For 11 crystals of four elements, the minimum direct gap is calculated successively with PBE+D3 in VASP until one is found with a value of 0.28 eV, within 0.04 eV. The table below lists the formation energy of every candidate, taken from earlier calculations.

| candidate | structure | formation energy (eV/atom) |
|---|---|---|
| In4TeSeS2 | P3m1 | -0.4881 |
| Cs2Sn2Br3Cl3 | Pmmm | -1.5612 |
| Ga4TeSeS2 | P3m1 | -0.5508 |
| ZnCd2Hg2S5 | Imm2 | -0.5130 |
| Na2TlAgO2 | I4mm | -0.8976 |
| In4TeSe2S | P3m1 | -0.4786 |
| GaInCu2O4 | P-3m1 | -1.2183 |
| Mg3Cd3Se5S | P3m1 | -0.9605 |
| CaMgAsI | Pmm2 | -0.9529 |
| Al4TeSe2S | P3m1 | -0.6370 |
| Al4TeSeS2 | P3m1 | -0.6789 |

For crystals of four elements, the minimum direct gap has been found in most cases to decrease as the formation energy increases, which informs the selection of the next candidate.

The search begins with Ga4TeSeS2, for which the calculation gives 0.38 eV. The value lies above the target. The next candidate is therefore In4TeSeS2, with a higher formation energy of -0.4881 eV/atom, and its calculation yields 0.26 eV. Accordingly, this is the crystal sought, and no further candidates need to be examined.